The bulk modulus of crystals of space group Cm and the search for a target value

Which of 10 crystals of space group Cm has a bulk modulus of 37.3 GPa, within 5.0 GPa? To answer this, the bulk modulus was calculated one candidate at a time using SevenNet-0 in SevenNet. The mean nearest-neighbour distance of each candidate is already known from earlier calculations and is listed in the table below.

```
candidate       mean nearest-neighbour distance (Å)
Mg3ScAl3In2O12                               1.9563
Al3InBP5                                     2.2486
Ti3Ta4C7                                     2.1843
Hg5Te3Se2                                    2.7774
Hg2SeS                                       2.6357
Be4SiGe3As4P4                                2.2388
In6SbAs4P                                    2.6521
MoAsP                                        2.4438
In4AsP3                                      2.5825
Ba3Al2SnO8                                   2.0548
```

The choice of candidates was guided by earlier results for crystals of space group Cm, which show that those with a larger mean nearest-neighbour distance mostly have a lower bulk modulus.

Starting with Ba3Al2SnO8, the bulk modulus comes out as 65.5 GPa. Because the last result is too high, Ti3Ta4C7 was taken next, as its mean nearest-neighbour distance of 2.1843 Å is larger, and the calculation gives 279.9 GPa. This does not fit the rule of thumb, since the result for Ti3Ta4C7 is further from the target, which means that more than the mean nearest-neighbour distance is involved, and the search continues. Since the result is too high, I chose a crystal with a larger mean nearest-neighbour distance next, namely Hg5Te3Se2 (2.7774 Å), and it gives 35.3 GPa. Since this result lies within the tolerance, this crystal is the one being looked for, and the search was complete after three runs.